### Screening crystals of three elements by band gap

The task is to find which of 12 crystals of three elements has a band gap of 0.63 eV, to within 0.10 eV. We work through the candidates one by one. The calculations use PBE+D3(BJ) in Quantum ESPRESSO. The relaxation of the structures was done beforehand, with PBEsol.

We already know the mean atomic mass for all candidates. The table shows these values.

| candidate | mean atomic mass (u) |
|---|---|
| CuAu2Sn3 (P-3m1) | 136 |
| AlInO3 (R32) | 38 |
| CsSnF3 (cubic perovskite) | 62 |
| AlIn3N4 (R3m) | 53 |
| ZnGeN2 (R3m) | 42 |
| Li3Cl2F (I4/mmm) | 18 |
| AlIn3O6 (R3) | 47 |
| Ag3Cl2F (I4/mmm) | 69 |
| KCuO2 (Cmcm) | 34 |
| CuAuSn2 (Pnnm) | 124 |
| CaZn5O6 (R3) | 39 |
| Na3SbS3 (R3c) | 41 |

I used a trend from earlier results for crystals of three elements. In these, a higher mean atomic mass mostly comes with a smaller band gap.

We start with Li3Cl2F. The result is 6.23 eV.

The value is too high, so the next crystal needs a higher mean atomic mass. We try CuAuSn2 (124 u) and get 0.00 eV.

That value is too low. We move to a lower mean atomic mass and take Ag3Cl2F, whose mean atomic mass is 69 u. The result is 0.63 eV.

This result is within the tolerance, so the search is over. This is the crystal we wanted.